### Biaxial strain in the (110) plane needed for a given mean nearest-neighbour distance in AlIn2As3 (I-4m2)

Which biaxial strain in the (110) plane gives AlIn2As3 (I-4m2) a mean nearest-neighbour distance of 2.5275 Å, to within 0.0010 Å? r2SCAN runs in VASP settle this. Runs are possible only at the following settings: -3.6, -2.4, -1.2 and 0 %.

At 0 % the first run gives 2.5562 Å. -1.2 % is chosen next, because the value is too high and stretching a crystal usually moves its atoms apart. It gives 2.5465 Å. By a straight line through the last two points, the target lies at about -3.6 %. -3.6 % is nearest and gives 2.5274 Å. This lies within the tolerance of the target, so no further run is needed. Total: three runs.